Ba4Zr3TiO12 (P4/mmm): finding the right pressure for a target band gap

At which pressure does the band gap of Ba4Zr3TiO12 (P4/mmm) come to 2.224 eV, give or take 0.006 eV? We answer this with r2SCAN+rVV10 runs in VASP 6.6.1. Before these calculations, all structures had been relaxed with r2SCAN. The available settings are limited to 0, 2, 4, 6 and 8 GPa, and the answer must be sought among these.

At 0 GPa the first run comes out at 2.196 eV. Since the first run already used an extreme setting and its value was too low, the search can only move one way. 2 GPa is next and gives 2.227 eV. Good enough. At 2 GPa the result is 2.227 eV, so we stop here after two runs.